At what strain along [0001] under uniaxial stress does the band gap of Cs2PtC2 (P-3m1) reach 1.61 eV, within 0.02 eV? Calculations with PBEsol in SIESTA answer this. No setting other than 0, +1.5, +3 and +4.5 % is open for a run.

Starting at 0 % gives a value of 1.18 eV. The first run sat at the edge of the available settings. It came out too low. Settings on only one side are left to try. The run with +1.5 % gives 1.32 eV. The last two points, joined by a straight line, meet the target at about +4.6 %. The closest setting on offer is +4.5 %. There the value is 1.60 eV. The result meets the target within the tolerance. No further runs are needed.